Determination of the strain along [0001] under uniaxial stress that yields a prescribed birefringence in Mg2ZnO3 (P-3m1)

The aim is a birefringence of -0.0124 for Mg2ZnO3 (P-3m1), with a tolerance of 0.0010. The required strain along [0001] under uniaxial stress is located by a series of r2SCAN calculations in the unnamed code. The settings considered here are restricted to -1.6, -0.8, 0, +0.8 and +1.6 %.

The first run, at 0 %, yields -0.0178. Since the value is too low and the direction of change is not yet known, a second calculation is carried out at +0.8 %, yielding -0.0124. This lies within the tolerance, and the search was concluded after two runs.